# Screening crystals that contain aluminium for a target maximum zone-centre phonon frequency without LO shift

For 9 crystals that contain aluminium, the maximum zone-centre phonon frequency without LO shift is computed candidate by candidate with PET-MAD-S 1.6 in UPET 0.3.1 until one reaches 436.23 cm⁻¹ within 20.00 cm⁻¹.

Previously calculated bulk moduli for all candidates are as follows.

| candidate | structure | bulk modulus (GPa) |
|---|---|---|
| Al2InAs2P | I-4m2 | 67 |
| AlGa4InSb6 | P3m1 | 48 |
| AlInSbAs | Pmm2 | 54 |
| AlGaInP3 | Imm2 | 74 |
| AlGa3Sb3P | Cm | 54 |
| InAlN2 | R3m | 169 |
| Al3In3As5P | Cm | 63 |
| ScAl2InN4 | Pm | 169 |
| TaAl6Cu | P4/mmm | 116 |

Candidates are ordered using a trend found earlier for crystals that contain aluminium, in which a higher bulk modulus mostly goes with a higher maximum zone-centre phonon frequency without LO shift. For ScAl2InN4, the first candidate, the calculated maximum zone-centre phonon frequency without LO shift is 724.83 cm⁻¹. The next candidate, AlGaInP3, has a lower bulk modulus of 74 GPa, chosen because the last result was too high. Its result is 427.98 cm⁻¹. This is the crystal that was sought, and the search ends.